We searched 15 crystals that contain germanium for one with an effective electron mass of 0.128 mₑ, within 0.020 mₑ, computing the effective electron mass of each candidate in turn with PBEsol in SIESTA. Earlier calculations give the minimum direct gap of each candidate, listed below.

| candidate | structure | minimum direct gap (eV) |
|---|---|---|
| HfSi2GeO8 | P2/m | 1.8 |
| GeO2 | P4_12_12 | 3.0 |
| TlAgGeF6 | F-43m | 2.8 |
| HfGe2SnO8 | Cmm2 | 1.6 |
| Zr2GeSnO8 | Amm2 | 1.5 |
| ZrGeO4 | Cmmm | 1.1 |
| Al4GeSb2Se | I-42m | 0.7 |
| Ge3Sn3N8 | Pm | 0.7 |
| SiGe3O8 | R-3 | 1.5 |
| GeSn3O8 | P2/m | 0.3 |
| SiGe2SnO8 | Cmm2 | 1.5 |
| Ge4SnTe2Se3 | R3m | 0.4 |
| Si4Ge5Sn | Cm | 0.6 |
| Si2GeSnO8 | P2 | 2.8 |
| Si2GeSnO8 | Immm | 2.0 |

For crystals that contain germanium, earlier results show a larger effective electron mass mostly where the minimum direct gap is larger, so this trend guides the search.

A first calculation for HfGe2SnO8 yields an effective electron mass of 0.265 mₑ. The value is above the target, and the next candidate therefore has a smaller minimum direct gap. For ZrGeO4, with 1.1 eV, the result is 0.338 mₑ. With ZrGeO4 the value moved the wrong way, so the minimum direct gap is not the only factor at work, and we carried on with the remaining candidates. Since the result is too high, we chose GeSn3O8, whose minimum direct gap is smaller at 0.3 eV, and obtained 0.142 mₑ. With this the target of 0.128 mₑ is met within the tolerance, and this crystal is the answer.